The question considered here is which pressure gives BaCaHf2O6 (Pmm2) a lattice parameter b of 5.811 Å, to within 0.004 Å. It is answered with PBEsol calculations carried out in GPAW. The set of settings at which calculations were possible is limited to 0, 2, 4 and 6 GPa.

The search begins at 2 GPa, where the value obtained is 5.801 Å. At this stage the result is too low. It is known that pressure usually shortens the lattice parameters, and the search therefore moves to 0 GPa. This setting gives 5.822 Å. No available setting meets the target. The target of 5.811 Å lies between the results for the neighbouring settings 0 GPa and 2 GPa, yet neither result falls within the tolerance. The closer of the two is 2 GPa, with 5.801 Å. Linear interpolation between them reaches the target at approximately 1.0 GPa.